We are looking among 12 crystals that contain selenium for one with a minimum direct gap of 1.527 eV, give or take 0.090 eV. Candidates are calculated one by one with r2SCAN+D3(BJ) in GPAW. Here is the known mean atomic mass for every candidate.

| candidate | structure | mean atomic mass (u) |
|---|---|---|
| Zn2TeSe | P3m1 | 84.33 |
| WMo3Se4S4 | R3m | 76.32 |
| SeC | Pnma | 45.49 |
| Mo4Se7S | Cm | 80.72 |
| Al2SeS | R3m | 41.25 |
| In2Se3 | R-3m | 93.31 |
| Zr2TiSe6 | C2/m | 78.24 |
| Bi6Te7Se2 | C2/m | 153.67 |
| WMoSe4 | P-6m2 | 99.28 |
| W2SeS3 | Pmn2_1 | 90.47 |
| ZrHf2SeS5 | P3m1 | 76.39 |
| Bi2Sb4Te8Se | Cm | 133.65 |

Earlier work on crystals that contain selenium gives a useful rule of thumb: higher mean atomic mass, mostly smaller minimum direct gap. That is what steers the next pick. Starting with Al2SeS, we get a minimum direct gap of 2.852 eV. The result is above target, so a higher mean atomic mass is called for. In2Se3 has 93.31 u and comes out at 0.691 eV. A straight line through the last two results puts the target at a mean atomic mass of about 73.17 u. Of the crystals left, WMo3Se4S4 comes nearest, at 76.32 u, and it gives 1.574 eV. This crystal fits the requirement, which wraps up the search after three runs.